### Searching crystals that contain ruthenium for a wanted volume per atom

Among 13 crystals that contain ruthenium, the task is to find one with a volume per atom of 10.97 Å³, within 0.50 Å³. Candidates were run with PBE+U in VASP, one by one.

We already know the mean atomic mass for all candidates, as shown below.

```
candidate              mean atomic mass (u)
Ba3MnRu2O9 (P6_3/mmc)                    54
EuEr2Ga3Ru2 (Cmcm)                      112
Gd3Ru8C6 (Fmmm)                          80
Sr8Mn3RuO16 (I4/mmm)                     44
SmEu2Ru2Ge2 (Pbcm)                      115
Eu2Mn9Ru3As7 (P-6)                       77
Sr5Co2RuO10 (I4/mmm)                     45
Sm2NiRuO6 (P2_1/c)                       56
Gd2Ru12As7 (P-3)                         98
NaMn3Ru4O12 (Im-3)                       39
MnRu2O4 (I4_1/amd)                       46
Cs2Fe2Ru2O7 (P-1)                        53
Gd3RhRu (P6_3/m)                        135
```

Earlier data on crystals that contain ruthenium point the way here. Those with a higher mean atomic mass mostly show a larger volume per atom. The search begins with Sm2NiRuO6, which gives 12.00 Å³. Since the value is too high, the next candidate should have a lower mean atomic mass. That is MnRu2O4, at 46 u, and it yields 11.20 Å³. That settles it: MnRu2O4 gives 11.20 Å³, close enough to 10.97 Å³, after two runs.